This part of the data set records a search for the biaxial strain in the (001) plane that brings the in-plane stress of SiO2 (rutile) to 5.09 GPa, to within 1.00 GPa, using calculations with PBE+D3(BJ) in CP2K. Because runs are possible only at -2.4, -1.2, +1.2 and +2.4 %, any setting outside this list lies beyond what the data set can address.

The first run, at +2.4 %, gives 10.15 GPa. The result up to here was too high. Given that more stretching needs more tensile stress, the appropriate next setting was +1.2 %, and it gave 5.58 GPa. This meets the target of 5.09 GPa within the tolerance, and the search stopped after two runs in total.